For CaCu2Si2 (I4/mmm), I'm looking for the pressure that gives a lattice parameter c of 9.570 Å ± 0.008 Å, using LDA in CP2K. Calculations were possible at 0, 2, 4, 6 and 8 GPa, and at no other settings.

The first calculation, at 8 GPa, gives 9.541 Å. The value so far is too low. Since pressure usually shortens the lattice parameters, the next run goes to 6 GPa, which gives 9.574 Å. Close enough to the target of 9.570 Å. Done after two runs. If one wanted exactly 9.570 Å, interpolation points to about 6.24 GPa.